### Finding the biaxial strain in the (001) plane that gives TbAs (rock salt) a chosen density

Using PBEsol in VASP 6.6.1, we look for the biaxial strain in the (001) plane that brings the density of TbAs (rock salt) to 8.476 g/cm³, with a tolerance of 0.020 g/cm³. The available settings are limited to -2.25, -1.5, -0.75 and 0 %.

At −1.5 %, the first calculation yields 8.367 g/cm³.
Our current value is too low, and stretching a crystal usually lowers its density. The search therefore moves to −2.25 %, which gives 8.486 g/cm³.
This lies within the tolerance around the target of 8.476 g/cm³, and the search stops after two runs.
Between the runs, the value would pass exactly 8.476 g/cm³ at about −2.187 %, judging by interpolation.